Target minimum direct gap of GaSb (zinc blende) reached through the biaxial strain in the (001) plane

For GaSb (zinc blende), the biaxial strain in the (001) plane giving a minimum direct gap of 0.847 eV (within 0.005 eV) is determined by a series of mBJ runs in VASP. The geometries were taken from an earlier relaxation with r2SCAN. Calculations are available for -2.4, -1.6, -0.8 and 0 % only.

A first run at 0 % gives 0.814 eV. Since the value at the extreme setting was already too low, the search is limited to the settings on one side. -0.8 % is tried next and gives 0.848 eV.

With this, the tolerance is satisfied. In total, two runs were made. An interpolation between the runs gives about -0.776 % as the setting for exactly 0.847 eV.